## A crystal with a set volume per atom among crystals that contain gadolinium

Which of 14 crystals that contain gadolinium has a volume per atom of 10.61 Å³, within 0.80 Å³? The volume per atom is calculated for one candidate at a time, with PBE+U in VASP.

The mean atomic mass is already known for every candidate:

| candidate | mean atomic mass (u) |
|---|---|
| GdAlPb (Cmcm) | 130.5 |
| Sr2GdSb2As2 (Fdd2) | 103.7 |
| CsGdCdSe3 (Cmcm) | 106.6 |
| GdCr3B4O12 (R32) | 27.4 |
| Gd4MgGa12 (Im-3m) | 87.6 |
| GdFe4As2 (P4_2/mnm) | 75.8 |
| Gd2Mn12Co5 (R-3m) | 66.8 |
| Gd3WC7 (Cmcm) | 67.2 |
| Gd2Co9C6 (P6/mmm) | 53.9 |
| Gd4MgCo (F-43m) | 118.7 |
| Gd3CuGeS7 (P6_3) | 69.4 |
| Gd3Ir6Si2Ge (P6_3/mmc) | 146.2 |
| GdFe2BiO6 (Pmc2_1) | 57.4 |
| GdZnAs (P2_1/m) | 99.2 |

Among crystals that contain gadolinium, a higher mean atomic mass mostly goes with a larger volume per atom. This is known from earlier results. The search uses it to pick candidates. CsGdCdSe3 is calculated first. It gives 33.51 Å³. The result is above the target. GdCr3B4O12 has a lower mean atomic mass (27.4 u) and is tried next. It gives 10.18 Å³. Target met by GdCr3B4O12: 10.18 Å³. Runs made: two runs.